The target is a volume per atom of 18.585 Å³, within 0.300 Å³, and the candidates are 10 crystals that contain tantalum. Calculations with PET-OMAD-S in UPET 0.3.1 are run for one of them at a time. For every candidate we already have the mean atomic mass, and the table gives it.

| candidate | mean atomic mass (u) |
|---|---|
| TaWMoP3 (P3m1) | 92 |
| Ta3Sn (P6_3/mmc) | 165 |
| TaGa3 (Cu3Au type) | 98 |
| Ta2Mo (CdI2 type) | 153 |
| Ta2NbSi2C5 (Imm2) | 57 |
| TaMo (R-3m) | 138 |
| Ta2NbC3 (C2/m) | 82 |
| TaMoCN (Cm) | 76 |
| Rb3TaO8 (I-42m) | 47 |
| Ta2PbO6 (P-31m) | 74 |

Among crystals that contain tantalum, a higher mean atomic mass has mostly gone with a larger volume per atom in earlier results. We use this to decide which candidate to try.

Our first choice is TaMoCN. The result is 10.443 Å³. The result falls short of the target. Next comes Ta3Sn, with a higher mean atomic mass of 165 u, and it gives 18.381 Å³. So this is the crystal in question, and no further candidates need to be checked.